At which strain along [0001] under uniaxial stress does Ga2SbAs (R3m) have a density of 5.32 g/cm³, within 0.01 g/cm³? This is determined with r2SCAN calculations in VASP 6.6.1. Runs are possible only at -3, -1.5, 0, +1.5 and +3 %.

Run 1 is at +1.5 %: 5.36 g/cm³. The current value is too high, and stretching a crystal usually lowers its density. The search therefore moves to +3 %. The result there is 5.30 g/cm³. Look at +1.5 % and +3 %. No other setting lies between them. The target of 5.32 g/cm³ falls between their results. But both results miss the tolerance. So the search ends with +3 % as the closest, at 5.30 g/cm³. Drawing a straight line between the two results gives about +2.5 %.